Calculations with MACE-MPA-0 in MACE are used to find the strain along [001] under uniaxial stress at which the density of Ba3SrO4 (Pm-3m) is 5.61 g/cm³, within 0.01 g/cm³. Within the present scheme, calculations are possible exclusively at 0, +1.5, +3 and +4.5 %.

Starting at +1.5 %, the calculation returns 5.56 g/cm³. The current value is too low. It is known that stretching a crystal usually lowers its density. The search therefore moves to 0 %, which yields 5.61 g/cm³. Since this is within the tolerance, the search terminates here, having required two runs.